This search looks for the biaxial strain in the (001) plane that gives WMoO6 (Cmcm) a density of 5.472 g/cm³, within 0.020 g/cm³. All runs use SevenNet-l3i5 in SevenNet 0.13.0. The available settings are -4.5, -3, -1.5 and 0 %. No others can be run.

Run 1, at -3 %: 5.624 g/cm³. The value so far is too high. It is known that stretching a crystal usually lowers its density. So the next setting is 0 %. It gives 5.341 g/cm³.

A straight line through the last two runs reaches the target at about -1.4 %. The nearest available setting is -1.5 %. It gives 5.479 g/cm³. This lies within the tolerance. The search ends.